### The formation energy of crystals that contain aluminium and a search for a set value

The task is to find which of 15 crystals that contain aluminium has a formation energy of -1.0748 eV/atom, to within 0.1000 eV/atom. We work through the candidates one by one. The calculations use PBEsol in Quantum ESPRESSO 7.5.

Earlier calculations give the volume per atom for each candidate. They are listed in the table below.

```
candidate	structure	volume per atom (Å³)
Al2Ga2InSb5	Imm2	29.94
Al4GaAs5	R3m	22.88
YAlO3	I4/mcm	10.00
VAlO3	R-3	9.23
TiTaAl2	Amm2	16.04
Ta2AlCu	Pmmm	15.40
Al3Ga4BAs4N4	P3m1	15.54
AlB4As4N	R3m	13.18
Al3NiPtRh	P3m1	13.15
AlCu6Rh	P-6m2	11.94
Al2In3As5	Imm2	25.88
AlB3N4	P-43m	6.97
GaAl3N4	R-3m	8.58
AlB2PN2	I-4m2	9.31
Al2Cu	antifluorite	15.58
```

The choice was guided by earlier results for crystals that contain aluminium. In that group, those with a larger volume per atom mostly have a higher formation energy.

The search begins with TiTaAl2. Its formation energy is -0.3242 eV/atom. The value is too high, so the next crystal needs a smaller volume per atom. We try AlCu6Rh (11.94 Å³) and get -0.0873 eV/atom. AlCu6Rh did not behave as expected. Its result is further from the target. This shows that volume per atom is not the only factor. We keep searching. Since the result is too high, we look for a smaller volume per atom. AlB3N4 has 6.97 Å³. Its result is -1.1073 eV/atom. It meets the target within the tolerance. The search needed three runs to find this crystal.